**Biaxial strain in its plane as a means of setting the mean nearest-neighbour distance of Ge2TeSeS2 (single layer)**

At which biaxial strain in its plane does the mean nearest-neighbour distance of Ge2TeSeS2 (single layer) reach 2.493 Å, within 0.001 Å? This was determined by PBE calculations in CP2K. Calculations are available only at -1.6, -0.8, 0, +0.8 and +1.6 %.

The first run, at 0 %, gives 2.502 Å. The result up to this point is too high. Given that stretching a crystal usually moves its atoms apart, the setting -1.6 % is taken next, and it gives 2.492 Å. This agrees with the target of 2.493 Å within the tolerance, and the search ends after two runs.